The target is a lattice parameter a of 4.055 Å for CdHgTeS (P4/mmm), within 0.004 Å. The setting to vary is pressure. Each run uses PBE in the unnamed code. The settings at which a calculation may be performed are restricted to 0, 1.5, 3 and 4.5 GPa.

The search begins at 0 GPa. There the value is 4.110 Å. So far the result was too high. It is known that pressure usually shortens the lattice parameters. That pointed to 3 GPa as the next setting. The run gave 4.054 Å. The value is close enough to the target. No further runs are needed. For exactly 4.055 Å, interpolation between the runs gives about 2.95 GPa.